Among 11 crystals that contain sodium, I wanted to find one with a bulk modulus of 41.96 GPa, allowing 6.00 GPa. Rather than calculating all of them, I computed the bulk modulus with LDA in VASP for one candidate after another.

The table below gives the mean nearest-neighbour distance for each candidate, as obtained in earlier calculations.

| candidate | structure | mean nearest-neighbour distance (Å) |
|---|---|---|
| Na2Ca3Te4 | P-43m | 3.01 |
| NaTaSO2 | P4/mmm | 2.21 |
| Na2MgHg | P6_3/mmc | 2.96 |
| Na2MgZn | P6_3/mmc | 2.92 |
| NaNO3 | R-3c | 1.46 |
| NaInO | P4/mmm | 2.24 |
| Na2Mg3Te4 | P-43m | 2.84 |
| Cs2NaFeF6 | Fm-3m | 2.19 |
| NaAgSe | P4/nmm | 2.79 |
| NaNbSeS | P-6m2 | 2.59 |
| NaTaO2 | P6_3/mmc | 2.17 |

My choice is guided by earlier results for crystals that contain sodium, in which those with a larger mean nearest-neighbour distance mostly show a lower bulk modulus.

A first calculation, for NaTaO2, gives 179.08 GPa. This is too high, so I turned to a crystal with a larger mean nearest-neighbour distance: Na2Ca3Te4, whose mean nearest-neighbour distance is 3.01 Å. It gives 21.56 GPa. A linear estimate from the last two results places the target near a mean nearest-neighbour distance of 2.90 Å. The closest remaining candidate is Na2MgZn (2.92 Å), which gives 23.15 GPa. As the value is too low, I went on to Na2Mg3Te4, whose mean nearest-neighbour distance of 2.84 Å is smaller. The calculation gives 29.67 GPa. This is too low, so I turned to a crystal with a smaller mean nearest-neighbour distance: NaAgSe, whose mean nearest-neighbour distance is 2.79 Å. It gives 46.91 GPa. I stop here, since this crystal meets the target of 41.96 GPa.